### On the dependence of the maximum zone-centre phonon frequency without LO shift of SiC (P6_3mc) on shear strain between [0001] and [1-100]

For SiC (P6_3mc), we seek the shear strain between [0001] and [1-100] that brings the maximum zone-centre phonon frequency without LO shift to 981.8 cm⁻¹, allowing a deviation of 1.0 cm⁻¹. The values come from LAMMPS calculations with Tersoff. Calculations are available at 0, +1.5, +3 and +4.5 % and at no other settings.

The search opens with a run at 0 %, which gives 973.8 cm⁻¹. Too low a value from the first run, made at the end of the available range, leaves only one direction open. The next run therefore uses +3 % and gives 988.4 cm⁻¹.

The linear estimate from the last two runs is about +1.6 %, and the nearest available setting, +1.5 %, yields 981.3 cm⁻¹. The target of 981.8 cm⁻¹ is thereby met within the tolerance, after three runs in all.